Strain along [001] under uniaxial stress as a control on the volume per atom of Ge2SnPb (P-4m2)

My aim in this section is to find the strain along [001] under uniaxial stress at which Ge2SnPb (P-4m2) attains a volume per atom of 30.10 Å³, to within 0.01 Å³. The calculations were done with PET-OMAD-S, using UPET 0.3.1. The available data are limited to the settings -3, -2, -1 and 0 %.

At −3 %, the starting point, the result is 29.86 Å³. The value so far is too low. Since stretching a crystal usually gives it more volume, I move to −2 %, which gives 29.95 Å³. Drawing a straight line through the two most recent points, I expect the target at about −0.3 %. The nearest setting I can use is 0 %, giving 30.10 Å³. With this result inside the tolerance, no further runs are needed. The search took three runs.